Calculations with r2SCAN+SOC in the unnamed plane-wave code are used to identify which of 11 crystals that contain tantalum has a density of 11.31 g/cm³, to within 0.10 g/cm³. They are done one candidate at a time.

The candidates and their known mean atomic mass are as follows.

```json
[
  {"candidate": "Ta2NbCN2", "structure": "Pm", "mean atomic mass (u)": 82.47},
  {"candidate": "Ti2TaGe6", "structure": "C222", "mean atomic mass (u)": 79.16},
  {"candidate": "TaNbCN", "structure": "R3m", "mean atomic mass (u)": 74.97},
  {"candidate": "TiTaNb2", "structure": "Heusler", "mean atomic mass (u)": 103.66},
  {"candidate": "Ta3In", "structure": "P4/mmm", "mean atomic mass (u)": 164.42},
  {"candidate": "Ta2GeC", "structure": "P3m1", "mean atomic mass (u)": 111.64},
  {"candidate": "ZrTa", "structure": "Cmmm", "mean atomic mass (u)": 136.09},
  {"candidate": "NaTaO3", "structure": "cubic perovskite", "mean atomic mass (u)": 50.39},
  {"candidate": "TiTaCu2", "structure": "P-6m2", "mean atomic mass (u)": 88.98},
  {"candidate": "TaNbVN3", "structure": "P-6", "mean atomic mass (u)": 61.14},
  {"candidate": "TaNb5N6", "structure": "P-6m2", "mean atomic mass (u)": 60.79}
]
```

Earlier results for crystals that contain tantalum show that those with a higher mean atomic mass mostly have a higher density. This guides the choice of the next candidate.

The search opens with Ti2TaGe6. Its density is 8.31 g/cm³. This is too low, so a crystal with a higher mean atomic mass is chosen next: ZrTa, with a mean atomic mass of 136.09 u. It gives 11.25 g/cm³. This crystal is therefore the one that was sought, and the search ends here.